The task is to pick from 12 films that contain germanium the one whose density of states near the Fermi level comes within 0.010 states/eV per atom of 0.430 states/eV per atom. Calculations with LDA in the unnamed plane-wave code are run for one candidate at a time.

The mean nearest-neighbour distance of every candidate is already known from earlier calculations, and the values are collected in the following table.

| candidate | crystal structure | film | mean nearest-neighbour distance (Å) |
|---|---|---|---|
| Ni4PdSi2Ge(100) | – | 9 Å, Pd at the surface | 2.277 |
| Ta10Ge2As3P5(010) | – | 8 Å, Ge at the surface | 2.503 |
| Ni4Si2GeSn(100) | – | 9 Å, Sn at the surface | 2.311 |
| Pt2SiGe(010) | Pmc2_1 | 11.9 Å | 2.388 |
| SiGe2C(11-20) | R3m | 7.1 Å | 1.994 |
| Si3Ge3Sn2C2(11-20) | R3m | 7.4 Å | 2.123 |
| TaGeC2(10-10) | P6_3mc | 11.3 Å | 1.969 |
| AlNi3Ge2(100) | – | 8 Å, Al at the surface | 2.311 |
| NbMnGe(10-10) | P-62m | 5.5 Å | 2.484 |
| Ni2SiGe(100) | P2_1 | 18.2 Å | 2.320 |
| NiPtSiGe(100) | P2_1 | 10.8 Å | 2.322 |
| TaAlGe(0001) | – | 9 Å, Al at the surface | 2.614 |

Earlier results give a useful hint here. For films that contain germanium, a larger mean nearest-neighbour distance mostly goes together with a higher density of states near the Fermi level, so we can use the mean nearest-neighbour distance of each candidate to guide the choice.

1. The first candidate is NbMnGe(10-10), and its density of states near the Fermi level comes out as 0.925 states/eV per atom.
2. We are above the target and therefore move to a smaller mean nearest-neighbour distance. For SiGe2C(11-20), at 1.994 Å, we find 0.233 states/eV per atom.
3. If the last two results are joined by a straight line, the target falls at a mean nearest-neighbour distance of about 2.133 Å. The remaining candidate closest to this is Si3Ge3Sn2C2(11-20), with 2.123 Å, and we find 0.303 states/eV per atom.
4. Joining the last two results by a straight line, we expect the target near a mean nearest-neighbour distance of 2.357 Å. The closest remaining candidate is Pt2SiGe(010), at 2.388 Å, which yields 0.425 states/eV per atom.

This is the crystal we were looking for, and it took four runs to find it.